Share of In replaced by Ga required for a given mean nearest-neighbour distance of ScInN2 (P3m1)

The question is which share of In replaced by Ga brings the mean nearest-neighbour distance of ScInN2 (P3m1) to 2.03 Å, within 0.01 Å. It is answered by PBE calculations carried out with Quantum ESPRESSO 7.5. Runs are available at 0, 33.3, 66.7 and 100 % and at no intermediate or further settings.

The first run, at 100 %, gives 2.01 Å. The first run used a setting at one end of the available range, and the result was too low. Only settings on one side are therefore left, and 33.3 % was run next. It gave 2.06 Å. A straight line through the last two runs reaches the target at about 73 %. The nearest available setting is 66.7 %, which gives 2.03 Å. Since this is close enough to 2.03 Å, the search is complete.

The table below lists all runs described above in the order in which they were carried out.

| share replaced (%) | mean nearest-neighbour distance (Å) |
|---|---|
| 100 | 2.01 |
| 33.3 | 2.06 |
| 66.7 | 2.03 |